Choosing the pressure for a desired volume per atom in ZrC (rock salt)

The aim of this search is to find the pressure at which the volume per atom of ZrC (rock salt) reaches 11.817 Å³, within 0.040 Å³. The question is answered with PBEsol calculations in Quantum ESPRESSO. Only the settings 0, 5, 10, 15 and 20 GPa are available for the runs.

As a starting point, a run at 0 GPa yields 12.714 Å³.

Pressure lowers the volume per atom, as is known from physics. With the current value too high, this fixes the side on which the next setting lies, and 10 GPa was therefore run. Its result was 12.226 Å³.

By a linear estimate from the two most recent runs, the target lies at about 18.4 GPa. The calculation at the nearest available setting, 20 GPa, gives 11.817 Å³.

The value now agrees with the target of 11.817 Å³ within the tolerance, and the search is complete after three runs.